The shear strain between [100] and [001] that gives NbSi2 (I4/mmm) a chosen mean nearest-neighbour distance

Here, PBEsol calculations in VASP locate the shear strain between [100] and [001] that gives NbSi2 (I4/mmm) a mean nearest-neighbour distance of 2.62 Å to within 0.01 Å. Only the settings 0, +2.25, +4.5 and +6.75 % are available for this search.

At 0 %, the first calculation gives 2.67 Å. The first result, from a setting at the end of the range, lies above the target. The remaining settings all lie on one side, and the search picks +2.25 % from them. This run returns 2.65 Å.

The value moved toward the target without reaching it. A run further on, at +6.75 %, gives 2.60 Å. A straight line through the two latest results meets the target near +4.9 %. The closest available setting is +4.5 %, which gives 2.62 Å. This lies within the tolerance, so the search stops here.

The runs above are summarized in the next table, in the order in which they took place.

| strain (%) | mean nearest-neighbour distance (Å) |
|---|---|
| 0 | 2.67 |
| 2.25 | 2.65 |
| 6.75 | 2.60 |
| 4.5 | 2.62 |